Tuning the minimum direct gap of BaTiO3 (Amm2) by strain along [100] under uniaxial stress

For BaTiO3 (Amm2), the strain along [100] under uniaxial stress is sought at which the minimum direct gap equals 3.95 eV within a tolerance of 0.02 eV. The calculations use G0W0@PBE in VASP. The structures used here are those obtained earlier by relaxation with PBE. At settings other than 0, +1.5, +3 and +4.5 %, no runs could be done.

A first run is made at 0 %. It gives 4.36 eV. The first run was made at one end of the available range of settings, and its value was too high. Only settings on one side therefore remain, and the next run, at +3 %, gives 4.05 eV. A linear estimate from the last two results places the target near +4.0 %. The run is made at +4.5 %, the closest available setting, and yields 3.94 eV. This result is close enough to the target of 3.95 eV, so the search stops here, after three runs in total.